Using the unnamed code and PBE+D3(BJ), we sought the biaxial strain in the (0001) plane at which the mean nearest-neighbour distance of ZrNb2SnS8 (P3m1) comes to 2.5171 Å, with a tolerance of 0.0010 Å. The calculations are limited to -1.6, -0.8, 0, +0.8 and +1.6 %.

The first run, at +1.6 %, gives 2.5291 Å.

With the value too high and given that stretching a crystal usually moves its atoms apart, the search continues at +0.8 %: 2.5231 Å.

A linear estimate from the last two runs puts the target at about 0.00 %, so we run the closest setting, 0 %, and get 2.5171 Å.

That is within tolerance, so no further run is needed. The search took three runs.